**Selection of a crystal of prescribed density from crystals of space group P3m1**

Which of 8 crystals of space group P3m1 has a density of 4.6 g/cm³ (tolerance 0.2 g/cm³)? Candidates are evaluated sequentially with PET-MAD-S 1.6 in UPET. The mean atomic mass of each candidate is known beforehand and listed below.

| candidate | mean atomic mass (u) |
|---|---|
| AuPtSnBi | 179.9 |
| Mg4TeSe3 | 57.7 |
| MgZrN2 | 35.9 |
| TaSi2Ge2C | 65.7 |
| Sc5BN6 | 26.6 |
| SiGe3Pb2 | 110.1 |
| SiPbC2 | 64.8 |
| AlB2Sb3 | 69.0 |

Previous results for crystals of space group P3m1 establish a tendency for the density to be higher where the mean atomic mass is higher. The search makes use of this.

The first calculation, for Sc5BN6, yields 3.4 g/cm³. The last value lies below the target. Moving to a higher mean atomic mass, MgZrN2 (35.9 u) is calculated, and 4.7 g/cm³ is obtained. As this result lies within tolerance of the target value, this crystal is the one sought.